Sought is the biaxial strain in the (001) plane at which Cd2SeS (I2_12_12_1) has a volume per atom of 26.12 Å³, within 0.03 Å³. Calculations with PBEsol in VASP are used. The settings available for runs are limited to -2, -1, 0, +1 and +2 %.

Starting at +2 %, the result is 26.69 Å³. It is known that stretching a crystal usually gives it more volume. With the current value too high, +1 % was therefore chosen next, and 26.58 Å³ was obtained. A straight line through the last two runs reaches the target at about -3.2 %. The nearest available setting is -2 %, which gives 26.14 Å³. Since the target is reached within the tolerance, the search is complete.